NaSc3HgSb4 (P-43m): lattice parameter a as a function of share of Sb replaced by As

Which share of Sb replaced by As gives NaSc3HgSb4 (P-43m) a lattice parameter a of 6.617 Å? The tolerance is 0.020 Å. Runs with PBE in the unnamed plane-wave code settle this. The permitted settings are 0, 25, 50, 75 and 100 %. Runs at other settings are not possible.

A first calculation at 100 % yields 6.287 Å. The opening run used the extreme setting at one end. Its value lay below the target. The remaining candidates all lie on one side of it. Of these, 50 % comes next. It yields 6.499 Å. A straight line through the last two runs reaches the target at about 22 %. The nearest available setting is 25 %. It gives 6.614 Å. The result matches the target of 6.617 Å within the tolerance. The search stops after three runs.